# Target Debye temperature of TiB2 (P6/mmm): determination of the share of Ti replaced by Ta

Calculations with PET-OMAD-S in UPET determine the share of Ti replaced by Ta at which the Debye temperature of TiB2 (P6/mmm) comes to 596.74 K, within 30.00 K. Settings other than 0, 33.3, 66.7 and 100 % are not available.

A first run at 66.7 % yields 736.70 K.
This is too high, and one run does not show which way to go, so a second run follows at 0 %. It gives 1180.48 K.
By a straight line through the last two results, the target lies at about 88 %. Run at the nearest setting, 100 %: 605.60 K.
The result is within the tolerance, so the search stops here, after three runs.